The aim is to find the biaxial strain in the (001) plane at which the density of Ni3Pt (Cu3Au type) reaches 12.58 g/cm³, within 0.01 g/cm³. This is determined by a series of PET-OMat-S calculations in UPET. Within this study, a crystal can be evaluated at 0, +0.5, +1 and +1.5 % only.

The search begins at +1 %, where the result is 12.62 g/cm³.

So far the value is too high. It is known that stretching a crystal usually lowers its density. The search therefore moves to +1.5 %, and the result is 12.58 g/cm³. With this result inside the tolerance, the search is complete after two runs.